At which biaxial strain in the (001) plane does the electronic permittivity of TiO2 (I4_1/amd) reach 6.783, within 0.008? This is answered by calculations with PBEsol in VASP. For this question, the available settings are -2, -1, 0, +1 and +2 % only.

Starting at 0 %, the calculation gives 6.716.

The result falls short of the target, but from one run alone the direction of change is unknown. A second run at -2 % gives 6.622.

A straight line through the last two points puts the target near +1.4 %. We run at +1 %, the nearest available setting, and obtain 6.754.

From a linear estimate based on the last two runs, the target should be reached at roughly +1.7 %. The nearest available setting is +2 %, so the next run is made there. It gives 6.785.

This agrees with the target of 6.783 to within the tolerance, which ends the search after four runs.